This search aims to identify, among 10 crystals that contain zirconium, one whose density equals 6.1 g/cm³ within 0.2 g/cm³. The density of each candidate is computed individually with MACE-MPA-0 in MACE.

Values of mean atomic mass, already available for each candidate, are as follows.

```json
[
  {"candidate": "Zr6TiTe2 (P-62m)", "mean atomic mass (u)": 94.49},
  {"candidate": "ZrHfTa2Nb2N6 (Cm)", "mean atomic mass (u)": 75.12},
  {"candidate": "Zr3Ta5N8 (Amm2)", "mean atomic mass (u)": 80.65},
  {"candidate": "La2ZrTiO7 (Cmc2_1)", "mean atomic mass (u)": 48.08},
  {"candidate": "ZrHO (half-Heusler)", "mean atomic mass (u)": 36.08},
  {"candidate": "Ba2ZrNb3Pb2O12 (I4mm)", "mean atomic mass (u)": 62.55},
  {"candidate": "ZrNiSi2 (P4/mmm)", "mean atomic mass (u)": 51.52},
  {"candidate": "BaZrAl2O6 (P2_1/m)", "mean atomic mass (u)": 37.85},
  {"candidate": "Zr2GeSnO8 (I-42m)", "mean atomic mass (u)": 41.81},
  {"candidate": "ZrHf2NbPb4O12 (I4/mmm)", "mean atomic mass (u)": 78.09}
]
```

Earlier results for crystals that contain zirconium show that those with a higher mean atomic mass mostly have a higher density. This guides the choice of candidates.

The first candidate is BaZrAl2O6, with a calculated density of 4.3 g/cm³.

This is below the target, so a crystal with a higher mean atomic mass is taken next. The choice is ZrNiSi2, whose mean atomic mass is 51.52 u, and it gives 6.0 g/cm³.

With this result inside the tolerance, the search identifies this crystal as the one sought.